The question is which of 8 crystals that contain antimony has a density of states near the Fermi level of 0.10 states/eV per atom, within 0.02 states/eV per atom. The density of states near the Fermi level is calculated for one candidate at a time with rev-vdW-DF2 in VASP. For the structures themselves, a relaxation with PBE+D3(BJ) was done first, and these calculations start from it. Here is the mean atomic mass of every candidate, which is already available.

| candidate | structure | mean atomic mass (u) |
|---|---|---|
| TaSbP2I2 | P-6m2 | 103 |
| TaBi2SbI2 | P-6m2 | 162 |
| TaSbI | P3m1 | 143 |
| TaSbAs2I2 | P-6m2 | 118 |
| AgSbBr2F2 | P4mm | 71 |
| BiSbAs2Cl2 | P-6m2 | 92 |
| CuSbSe2 | P4mm | 86 |
| CuSbSe2 | Immm | 86 |

In crystals that contain antimony, the mean atomic mass and density of states near the Fermi level have tended to move together in earlier results: a higher mean atomic mass mostly means a higher density of states near the Fermi level. That guides the search.

The first candidate, TaSbP2I2, gives 0.46 states/eV per atom.

Since the result is too high, I moved to a crystal with a lower mean atomic mass, namely AgSbBr2F2 (71 u), which gives 0.09 states/eV per atom.

With this result the crystal counts as a match for 0.10 states/eV per atom, and no further candidates need to be checked.